Finding the biaxial strain in the plane normal to [001] that gives AlN (wurtzite) the band gap we want

We now use the unnamed code and PBE to find out at what biaxial strain in the plane normal to [001] the band gap of AlN (wurtzite) comes to 4.40 eV, allowing a tolerance of 0.05 eV. Runs are possible at -2.24, -1.14, 0, +0.66, +2.26 and +3.07 %, and at no other settings in between or beyond these.

The first run, at -1.14 %, gives 4.26 eV.

Since the result is too low and one point tells us nothing about the direction, we add a run at -2.24 %. This gives 4.38 eV.

That falls within the tolerance, and the search is complete.